Selection of a crystal with a given surface energy from films that contain antimony

Which of 9 films that contain antimony has a surface energy of 0.50 J/m², within 0.02 J/m²? The surface energy is calculated with LDA in SIESTA 5.4.2, one candidate at a time. For each candidate, the mean nearest-neighbour distance from earlier calculations is given in the table below.

| candidate | crystal structure | film | mean nearest-neighbour distance (Å) |
|---|---|---|---|
| Ca4SbPO(100) | I4mm | 11.3 Å | 2.5044 |
| TiGaSb(100) | Fdd2 | 5.3 Å | 2.5878 |
| PdBiSb(001) | P-1 | 12.6 Å | 2.7498 |
| ZnSnSb2(11-20) | R3m | 6.7 Å | 2.6858 |
| GeSnSb2(110) | I-42d | 8.6 Å | 2.8348 |
| K5Ba2Sb3(100) | I4/mmm | 11.6 Å | 3.4079 |
| MnNiSb(110) | half-Heusler | 6.2 Å | 2.4417 |
| ZnSiSb2(11-20) | P3m1 | 6.5 Å | 2.5467 |
| GaInSb2(11-20) | P3m1 | 4.4 Å | 2.6394 |

For films that contain antimony, a lower surface energy has mostly been found together with a larger mean nearest-neighbour distance in earlier results, and candidates are chosen on this basis.

The first crystal calculated is PdBiSb(001), with a surface energy of 0.57 J/m².

The value exceeds the target. Next, GeSnSb2(110) is chosen for its larger mean nearest-neighbour distance (2.8348 Å), and 0.49 J/m² is obtained.

This is the crystal that was sought, and the search ends after two runs.